At which biaxial strain in the (0001) plane does the density of ReW2MoS8 (P3m1) reach 7.55 g/cm³, within 0.01 g/cm³? Calculations with PBE+D3(BJ) in GPAW answer this. Only the settings -2.4, -1.6, -0.8 and 0 % are available for calculation.

The search opens at 0 % with a result of 7.29 g/cm³. So far the result is too low, and physics points the way: stretching a crystal usually lowers its density. The search therefore tries -0.8 % and obtains 7.38 g/cm³.

A straight line through the last two runs reaches the target at about -2.31 %. The nearest available setting is -2.4 %, and it gives 7.55 g/cm³. This one is within the tolerance, and the search finishes.

Every run mentioned so far appears in the table below, listed in the order it took place.

| strain (%) | density (g/cm³) |
|---|---|
| 0 | 7.29 |
| -0.8 | 7.38 |
| -2.4 | 7.55 |